## Selecting a crystal by ionisation energy from a set of films with (101) faces that contain oxygen

Which of 13 films with (101) faces that contain oxygen has an ionisation energy of 6.11 eV, to within 0.10 eV? We calculate the ionisation energy for one candidate at a time, using PBEsol in Quantum ESPRESSO. For each candidate, the band gap has been calculated before, and we gather these values in the table below.

| candidate | crystal structure | film | band gap (eV) |
|---|---|---|---|
| Hf2N2O(101) | I4/mmm | 7.4 Å | 2.635 |
| Li4WO4(101) | I4/m | 5.8 Å | 1.360 |
| Bi2SO2(101) | I4/mmm | 10.9 Å | 1.633 |
| SnO2(101) | rutile | 5.3 Å | 0.961 |
| Sr3Al2O6(101) | I4/mmm | 11.0 Å | 2.309 |
| ZrGeO4(101) | I4_1/a | 8.8 Å | 3.347 |
| Bi2TeO2(101) | I4/mmm | 7.6 Å | 0.938 |
| ZrO2(101) | P4_2/nmc | 5.9 Å | 3.617 |
| Ba3In2O6(101) | I4/mmm | 12.3 Å | 1.077 |
| Bi2SeO2(101) | I4/mmm | 3.7 Å | 1.689 |
| CaWO4(101) | I4_1/a | 4.7 Å | 4.983 |
| HfO2(101) | P4_2/nmc | 11.7 Å | 4.242 |
| Sc2BiSeBrO3(101) | – | 7 Å, Se at the surface | 2.577 |

To guide the choice, we use what earlier results for films with (101) faces that contain oxygen show, namely that a larger band gap usually comes with a higher ionisation energy.

For Bi2TeO2(101), our first candidate, the result is 4.14 eV.

Since the result is too low, we choose ZrGeO4(101), whose band gap of 3.347 eV is larger. The calculation gives 6.17 eV.

This is the crystal we were looking for, and it took two runs to find it.